The question here is which of 13 crystals that contain niobium has an exciton binding energy of 1.17 eV, within 0.02 eV. The exciton binding energy is calculated with HSE06+BSE in VASP, for one candidate at a time. All structures had first been relaxed with r2SCAN, and the present calculations were carried out on these relaxed structures.

Previous calculations have already established the refractive index at 589 nm with excitons of the candidates, and these values are listed here.

| candidate | structure | refractive index at 589 nm, with excitons |
|---|---|---|
| Sr2NbGaO6 | Fm-3m | 2.2 |
| Nb2O5 | Pmmn | 2.3 |
| AgNbO3 | R-3 | 2.4 |
| YNbO4 | I4_1/a | 2.2 |
| LiNbO3 | R-3 | 2.2 |
| NbInO4 | C2/m | 2.2 |
| NbInO4 | P2/c | 2.3 |
| NbAlO4 | P2/c | 2.3 |
| Ba2NbAlO6 | Fm-3m | 2.3 |
| Ba3TaNbO8 | R3m | 2.0 |
| YScNb2O8 | I-4 | 2.3 |
| TaNbIn2O8 | P2 | 2.3 |
| YNbO4 | C2/m | 2.1 |

Earlier results for crystals that contain niobium show that those with a higher refractive index at 589 nm with excitons mostly have a smaller exciton binding energy. This guides the choice among the candidates. A first calculation, for YNbO4 (I4_1/a), gives 0.95 eV. To raise the result, a crystal with a lower refractive index at 589 nm with excitons is chosen, namely YNbO4 (C2/m) at 2.1, and it yields 1.14 eV. The value is below the target, and the next candidate is therefore Ba3TaNbO8, whose refractive index at 589 nm with excitons of 2.0 is lower. Its result is 1.17 eV. This meets the target 1.17 eV within the tolerance, and the search among the crystals concludes after three runs.